The aim is to find the biaxial strain in its plane at which the film height of PtSe2 (single layer) reaches 2.62 Å within 0.01 Å. Each run uses PBE in GPAW. Only the settings -2, -1, 0, +1 and +2 % are available for calculation.

The first run, at +1 %, gives 2.58 Å. The value is too low. The direction is not yet known, so a further run is made at +2 %. It yields 2.54 Å. From a straight line through the last two results, the target lies at about 0.0 %. The next run is at 0 % and gives 2.62 Å. The target is met within the tolerance. The search ends with this run.